Which of the crystals that contain oxygen comes closest to the target mean nearest-neighbour distance

Our aim was to identify, among 15 crystals that contain oxygen, a crystal with a mean nearest-neighbour distance of 1.8201 Å to within 0.0300 Å. Each candidate's mean nearest-neighbour distance was calculated in turn with MACE-MPA-0 in MACE. We started from the known mean atomic mass of all candidates, given in the table below.

| candidate | structure | mean atomic mass (u) |
|---|---|---|
| SrCaHf2O6 | I-42m | 58.07 |
| Ba2CuSb2O6 | I4/mmm | 61.61 |
| Hg2Os2O7 | Fd-3m | 81.24 |
| Ba2GaSbO6 | P4/mmm | 56.21 |
| Ba4Sb2O | I4/mmm | 115.55 |
| Ca3HfGeO7 | I4mm | 40.28 |
| GaTlSeO | Pmm2 | 92.27 |
| Sc2TeSeO | P1 | 62.50 |
| MnAsPO6 | P312 | 28.54 |
| BaGeH2O4 | I-42d | 34.50 |
| HgO | zinc blende | 108.29 |
| Sm2TiAlO6 | P4/mmm | 47.16 |
| MgMnRh4O8 | F-43m | 44.21 |
| ZrHf2NbO8 | P-42m | 55.76 |
| CaZr2SnO6 | P4/mmm | 43.72 |

Within crystals that contain oxygen, earlier results show the mean atomic mass and the mean nearest-neighbour distance rising together for the most part, with a higher mean atomic mass mostly meaning a larger mean nearest-neighbour distance, and this informed the order of the search.

Our starting point was ZrHf2NbO8, for which the calculation gave 2.0377 Å.

Since the value lay above the target, the next candidate was Ca3HfGeO7, which has a lower mean atomic mass of 40.28 u, and its calculation returned 2.0544 Å.

Against our expectation, Ca3HfGeO7 took us further from the target, which shows that the mean atomic mass is not the only factor involved. The search went on nonetheless. With the value above the target, we moved to MnAsPO6, whose mean atomic mass of 28.54 u is lower, and found 1.8045 Å.

The search therefore stopped with this crystal as the one being looked for.